## Which of the crystals that contain magnesium has the wanted effective electron mass

This record follows a search through 12 crystals that contain magnesium for an effective electron mass of 0.15 mₑ, within 0.01 mₑ. Each candidate is calculated in turn with PBEsol, using Quantum ESPRESSO. Earlier calculations provide the minimum direct gap for all candidates. They are collected here.

| candidate | minimum direct gap (eV) |
|---|---|
| Mg3HgF8 (C2/m) | 3.287 |
| BaMgAg2P2O8 (P-3m1) | 2.915 |
| CsMgCl3 (R-3m) | 5.127 |
| Mg6Cd2Se3S5 (P3m1) | 1.315 |
| MgPbS2 (Pmmn) | 1.442 |
| BaMgHfTiO6 (Pmmm) | 2.305 |
| Rb2MgZnF6 (P4/mmm) | 5.854 |
| MgZn4Se2S3 (R3m) | 1.616 |
| MgCdO2 (R3m) | 0.726 |
| Mg2PBr (P-6m2) | 0.780 |
| Ca2MgP2H4O10 (P-1) | 5.690 |
| MgBe3Te4 (P-43m) | 1.936 |

Earlier results for crystals that contain magnesium show that those with a larger minimum direct gap mostly have a larger effective electron mass. This guides the choice of the next candidate.

First we calculate Ca2MgP2H4O10, which gives 0.48 mₑ. The value is too high, which points to a smaller minimum direct gap. The next choice, MgZn4Se2S3 at 1.616 eV, yields 0.15 mₑ. The search therefore ends with this crystal.